Screening crystals of space group C2 for a target minimum direct gap

Which of 13 crystals of space group C2 has a minimum direct gap of 4.36 eV within 0.20 eV is determined by r2SCAN calculations in VASP 6.6.1, one candidate at a time.

The table lists the volume per atom of the candidates, taken from earlier calculations.

| candidate | volume per atom (Å³) |
|---|---|
| Sc3Al2InN6 | 10.621 |
| Cd4Bi6ICl | 35.953 |
| Si2GeCO8 | 11.706 |
| Si2SnO6 | 14.045 |
| Sc2In2P3F3 | 20.354 |
| Sc2In2As3F3 | 21.951 |
| Si3Ge3N8 | 10.393 |
| Li4GeCO6 | 9.702 |
| Ge3Sn3N8 | 13.039 |
| Sc2In2N3F3 | 13.619 |
| Ta2Pb3O8 | 15.349 |
| In2Cu2TeS3 | 23.238 |
| Sc6GaInN8 | 11.400 |

For crystals of space group C2, earlier results show that a larger volume per atom mostly goes with a smaller minimum direct gap, and the choice of candidates follows this.

The minimum direct gap of Sc2In2P3F3, the first candidate, comes out as 0.87 eV. Too low, so we move to a smaller volume per atom: Li4GeCO6, with 9.702 Å³, gives 5.13 eV. By a straight line through the two latest results, the target lies near a volume per atom of 11.627 Å³. Si2GeCO8, at 11.706 Å³, is nearest and gives 5.45 eV. With Si2GeCO8, the result moved away from the target despite its volume per atom. The volume per atom is thus only a partial guide, and the search proceeds. To lower the result, Ta2Pb3O8 is chosen for its larger volume per atom of 15.349 Å³. It gives 3.62 eV. A straight line through the last two results puts the target at a volume per atom of about 13.876 Å³. Of those left, Si2SnO6 comes nearest (14.045 Å³) and gives 4.27 eV. The target of 4.36 eV is met by Si2SnO6, at 4.27 eV, after five runs.